Among 9 crystals of three elements, I want one whose density is 15.476 g/cm³, within 0.500 g/cm³. I run PBEsol in VASP, one candidate after another.

The table gives the known mean atomic mass of every candidate.

```
candidate  structure  mean atomic mass (u)
Pt2WMo            Pm                167.49
Zn2TeSe       Pmc2_1                 84.33
NbRe2Mo         C2/m                140.32
SrCdF4        P4/mmm                 46.00
ScAl3O6        P-3m1                 22.19
SnSiO4        P4_122                 35.13
Ni2NCl          P3m1                 41.71
AlGa3P4         Amm2                 45.01
Co4RuMo3          C2                 78.08
```

For crystals of three elements, I know from earlier results that the density is mostly higher when the mean atomic mass is higher. I pick candidates accordingly.

I start with Co4RuMo3. Its density comes out at 10.360 g/cm³. Below target. The next choice is Zn2TeSe, with a higher mean atomic mass of 84.33 u, giving 5.581 g/cm³. The rule of thumb fails for Zn2TeSe: its result moved away from the target. The mean atomic mass alone is not enough. I continue. Because the result was too low, I looked for a higher mean atomic mass and chose Pt2WMo at 167.49 u. I got 18.459 g/cm³. Linear estimate: the target lies near a mean atomic mass of 148.23 u. The closest remaining candidate is NbRe2Mo (140.32 u), which gives 15.142 g/cm³. That matches 15.476 g/cm³, so the search ends here.